Which of 16 films that contain silicon has an ionisation energy of 5.004 eV, within 0.100 eV? We answer this one candidate at a time. Each calculation uses LDA in SIESTA. The geometry of each crystal was first relaxed with PBEsol. Earlier calculations give the band gap of each candidate. The table lists these values.

```
candidate        crystal structure                     film  band gap (eV)
Si2GeSn(11-20)                P3m1          4.1 Å, H-capped          2.780
Si5Ge(100)                   I-4m2          3.9 Å, H-capped          2.049
Y2Si2O7(110)                  C2/m                   10.7 Å          4.289
SiO2(001)                 P4_12_12                    5.3 Å          3.397
SiGe3(10-10)                P6_3mc          3.4 Å, H-capped          1.770
Si7S2O12(0001)                   –   13 Å, S at the surface          2.844
Mg2SiSnN4(100)                 I-4                   11.8 Å          0.203
Si3GeC2(100)                  Imm2                    9.4 Å          0.525
MgSiN2(110)                      –  10 Å, Mg at the surface          2.704
TiSiC2(11-20)                  R3m                    7.9 Å          0.638
Mg2HgSi3N6(110)                  –  10 Å, Hg at the surface          2.251
CsKSiF6(110)                 F-43m                    6.1 Å          7.110
In2Si2O7(110)                 C2/m                   15.6 Å          2.135
Si3N4(0001)                 P6_3/m                    5.8 Å          2.272
TiPdSi2(010)                Pmc2_1                    4.8 Å          0.173
SiGeP2(010)                     Cm                    6.9 Å          0.295
```

Among films that contain silicon, a larger band gap mostly goes with a higher ionisation energy. Earlier results show this. We use it to pick the next candidate. First candidate: CsKSiF6(110), with an ionisation energy of 7.937 eV. The value is too high. We choose MgSiN2(110), whose band gap is smaller, at 2.704 eV. It returns 5.447 eV. A linear estimate asks for a band gap of about 1.920 eV. Of the remaining crystals, Si5Ge(100) is nearest, with 2.049 eV. This gives 5.127 eV. The last two results define a straight line. It reaches the target at a band gap of roughly 1.797 eV. The nearest candidate left is SiGe3(10-10), at 1.770 eV, which gives 4.942 eV. That is the crystal we wanted. The search took four runs.